The question is which of 13 crystals that contain niobium reaches a maximum zone-centre phonon frequency without LO shift of 210.62 cm⁻¹ within 20.00 cm⁻¹. Each candidate gets its own PET-OMat-S calculation in UPET 0.3.1.

Each candidate is listed with its mean atomic mass, known beforehand.

```
candidate	structure	mean atomic mass (u)
TiNbS4	Cmmm	44.8
HfNb5CN5	P4mm	60.4
TaNbMo2	Imm2	116.4
NbW3Si7Ge	Cm	76.1
Nb5W3	Cmm2	127.0
NbMoN2	R-3m	54.2
NbMo5N6	C2/m	54.7
Nb2RuWO8	Cmm2	49.9
NbCu	WC type	78.2
NbV3C4	Pm-3m	36.7
TaNb2VN4	R3m	59.2
Nb2Cr3WN6	Cmmm	50.8
NbSi	Cmmm	60.5
```

Earlier results for crystals that contain niobium show that those with a higher mean atomic mass mostly have a lower maximum zone-centre phonon frequency without LO shift. I use this to guide the choice.

1. The first run, on HfNb5CN5, gives 674.44 cm⁻¹.
2. The result is too high. Next is Nb5W3, whose mean atomic mass is higher at 127.0 u, and it gives 209.31 cm⁻¹.

So this is the one, found after two runs.